We search 8 crystals that contain gold for a maximum zone-centre phonon frequency without LO shift of 488 cm⁻¹, allowing 10 cm⁻¹. The candidates are calculated one after another with MACE-MPA-0, using MACE 0.3.16.

From earlier calculations we know the mean nearest-neighbour distance of each candidate. These values are collected below.

| candidate | structure | mean nearest-neighbour distance (Å) |
|---|---|---|
| AuO2 | fluorite | 2.184 |
| AgAuSb3 | C2 | 2.848 |
| AuPdSn2 | P-31m | 2.801 |
| LiAuIr2O6 | R3 | 2.009 |
| Al4CuAu | Cccm | 2.617 |
| NiAuSn8 | C222 | 2.752 |
| Li2GaAu | F-43m | 2.701 |
| NiAuO2 | R-3m | 2.011 |

In crystals that contain gold, as earlier results show, the maximum zone-centre phonon frequency without LO shift is mostly lower where the mean nearest-neighbour distance is larger. This points to which candidate to take.

First, AgAuSb3 is calculated. The result is 130 cm⁻¹.

Since the value is too low, we choose LiAuIr2O6, whose mean nearest-neighbour distance is smaller, at 2.009 Å. Its result is 534 cm⁻¹.

From a straight line through the two latest results, we expect the target near a mean nearest-neighbour distance of 2.105 Å. The nearest remaining candidate is AuO2, with 2.184 Å, which gives 389 cm⁻¹.

The linear estimate from the last two results is a mean nearest-neighbour distance of about 2.065 Å. Of the crystals left, NiAuO2, at 2.011 Å, is nearest, and it gives 494 cm⁻¹.

Since this result lies within the tolerance, this crystal is the one sought.